# An elastic constant C44 target and a screen of crystals of four elements

Among 13 crystals of four elements, which one reaches an elastic constant C44 of 66 GPa, within 6 GPa? Candidates are calculated one by one with PET-OMat-S in UPET 0.3.1.

Based on earlier calculations, the candidates have the following volume per atom:

```
candidate,structure,volume per atom (Å³)
MnFeNi9Pt,P4mm,11.5
Ti2TaAlRu4,P4/mmm,14.7
CrFe4SiB2,I4/mcm,9.8
TiMnAlPt,F-43m,13.7
Na2Al2SiSn,P4mm,23.4
LiNiAsO4,I-4,13.3
MnNiRhGe,F-43m,13.2
Ga4InSb3As2,R3m,28.7
Cr2Mo2CN3,P3m1,9.3
LaYB8C4,I4/mmm,9.3
Zr2Hf2CN3,R-3m,12.2
BaCaMn2O6,P4/mmm,11.9
CsYBr2Cl2,R3m,35.2
```

Earlier results for crystals of four elements show that those with a larger volume per atom mostly have a lower elastic constant C44, which helps guide the choice.

I began with LiNiAsO4 and got an elastic constant C44 of 32 GPa.

With the last result too low, Cr2Mo2CN3 follows (volume per atom 9.3 Å³, which is smaller), and it gives 215 GPa.

The last two results, joined by a straight line, reach the target at a volume per atom of about 12.6 Å³. So next is Zr2Hf2CN3, with 12.2 Å³, giving 160 GPa.

With the last result too high, MnNiRhGe follows (volume per atom 13.2 Å³, which is larger), and it gives 69 GPa.

With that, the search is over, since this crystal meets the target within tolerance.